Which of 15 crystals that contain chlorine has a Young's modulus of 39.5 GPa, within 2.0 GPa? We calculate the Young's modulus for one candidate at a time with PET-MAD-S 1.6 in UPET 0.3.1.

We already know the volumes per atom from earlier calculations. They are:

```
candidate      structure  volume per atom (Å³)
Na2InBr2Cl          P3m1                 28.05
LiScN2Cl2         P2_1/c                 20.38
SrHfCl2            P-3m1                 21.39
Cs2NaLaCl6         Fm-3m                 33.11
CsRbSCl6        P4_2/mmc                 28.84
Na3LiAgBr2Cl3       Imm2                 22.50
CsSnI2Cl            Pmmm                 42.29
NaAgICl           P4/mmm                 26.61
Ca4BrClF6             Pm                 17.38
Tl3Br2Cl           P-6m2                 35.89
Cs3BrCl2           P-6m2                 44.32
CaClF             P4/nmm                 17.17
CsRbLiInCl6        F-43m                 26.90
TlCl           CsCl type                 28.30
Ba4P2ClF            C2/m                 32.85
```

A guide for crystals that contain chlorine: when the volume per atom is larger, the Young's modulus is mostly lower. Earlier results show this.

First comes Tl3Br2Cl, with a result of 18.7 GPa. This lies below the target. We move to a smaller volume per atom and pick NaAgICl (26.61 Å³). It gives 32.7 GPa. A linear estimate from the last two points gives a volume per atom of about 22.10 Å³. Of those left, Na3LiAgBr2Cl3 comes nearest, with 22.50 Å³. It gives 37.4 GPa. A straight line through the last two results puts the target at a volume per atom of about 20.66 Å³. The closest remaining candidate is LiScN2Cl2, at 20.38 Å³. It gives 37.5 GPa. The target was 39.5 GPa, and this crystal meets it. We stop after four runs.